Target: a volume per atom of 10.014 Å³ for GaIn3O6 (R3), within 0.200 Å³. The share of In replaced by Al is varied. Runs use PBE in VASP 6.6.1. Runs are available only at 0, 33.3, 66.7 and 100 %.

Starting at 0 % gives 12.410 Å³. The first run sat at an extreme setting and came out too high. That leaves settings on one side only. 33.3 % is next. It gives 11.039 Å³. A straight line through the last two runs reaches the target at about 58 %. The nearest setting available is 66.7 %. It gives 10.009 Å³. This is within the tolerance. The search ends.